This memo tracks a search: for Cd5Se3S2 (C2/m), what shear strain between [100] and [010] brings the mean nearest-neighbour distance to 2.7207 Å within 0.0030 Å? Each run uses r2SCAN in VASP 6.6.1. For this study, runs are limited to 0, +2.25, +4.5 and +6.75 %, with nothing in between.

The first run, at 0 %, gives 2.7473 Å. Too high at the very first setting, which was already at the edge of the range. So the search can only continue on one side, and +4.5 % is the next stop. It returns 2.7203 Å. That is inside the tolerance, so the search stops here after two runs.